## The density of Ge2TeSe (R-3m) as a function of pressure, and where it hits the target

Target: a density of 5.946 g/cm³ for Ge2TeSe (R-3m), with a tolerance of 0.010 g/cm³. The setting to vary is the pressure, and the calculations use PBE in GPAW. We can only run the calculations at 0, 0.5, 1 and 1.5 GPa.

At 0 GPa, the first result is 5.912 g/cm³. Because pressure raises the density and the current value is too low, the next setting to try is 1 GPa. This yields 6.018 g/cm³. The linear estimate from the last two runs puts the target near 0.32 GPa. We run at 0.5 GPa, the closest setting available, and get 5.966 g/cm³. Neither 0 GPa nor 0.5 GPa gives a result within the tolerance, although the target of 5.946 g/cm³ lies between them and they are neighbours. The better of the two is 0.5 GPa with 5.966 g/cm³. A straight line through both results crosses the target near 0.31 GPa.